The aim is to find the strain along [001] under uniaxial stress at which the volume per atom of Y2FeCo3B4 (C222) reaches 11.81 Å³, within 0.01 Å³. Calculations with PBEsol in GPAW are used to answer this. Because the runs were restricted to 0, +1.2, +2.4 and +3.6 %, intermediate settings are not considered here.

Starting at 0 %, the calculation returns 11.57 Å³. Given that stretching a crystal usually gives it more volume, and that the present value is too low, the setting +1.2 % follows. Its result is 11.65 Å³. A linear estimate based on the last two results gives about +3.6 %. At +3.6 %, the nearest available setting, the value is 11.81 Å³. That value is acceptable, and the search is complete.

A complete record of the runs, in the order they were made, is given below.

```
strain (%)	volume per atom (Å³)
0	11.57
1.2	11.65
3.6	11.81
```